To find the pressure at which TiAl6Ru3 (Amm2) attains a lattice parameter b of 4.2774 Å, within 0.0060 Å, we performed a series of PBEsol calculations with the unnamed code. Since runs are possible only at 0, 5, 10 and 20 GPa, the answer is restricted to these values.

We began at 0 GPa, where the calculation yields 4.3464 Å.

It is known that pressure usually shortens the lattice parameters. As the current result was too high, this pointed to 10 GPa as the next setting, and the run there gave 4.2771 Å. This value lies within the tolerance, so the search was complete after two runs.